# Si7Ge8Sn (Pm): solving for the biaxial strain in the (100) plane at a wanted in-plane stress

Calculations with PBEsol in VASP were used to find the biaxial strain in the (100) plane at which the in-plane stress of Si7Ge8Sn (Pm) is 2.173 GPa, within 0.300 GPa. The setting can only take the values -2, -1, +1 and +2 %.

Starting at -1 % gives -1.628 GPa.

The value so far is too low. Since more stretching needs more tensile stress, the next setting to try is +2 %, which gives 2.943 GPa.

Between -1 % and +2 % the value crosses the target, so +1 % comes next. It gives 1.526 GPa.

No setting hits the target. +1 % and +2 % are neighbours and bracket 2.173 GPa, but neither result is within the tolerance. The closest is +1 %, at 1.526 GPa. Linear interpolation between the two puts the target at about +1.5 %.